## Search over pressure for a prescribed lattice parameter c of Ga3Co2Ir (P4/mmm)

The pressure is varied until the lattice parameter c of Ga3Co2Ir (P4/mmm) equals 8.5614 Å to within 0.0050 Å. Each run is a calculation with PBEsol in the unnamed code. Runs can be carried out at 0, 3, 6 and 9 GPa only.

A first calculation is carried out at 0 GPa. It gives 8.6010 Å.
With the value too high, the relation that pressure usually shortens the lattice parameters determines the side on which to continue. The run at 3 GPa returns 8.5636 Å.
The deviation from 8.5614 Å is within the tolerance. The search is therefore complete after two runs.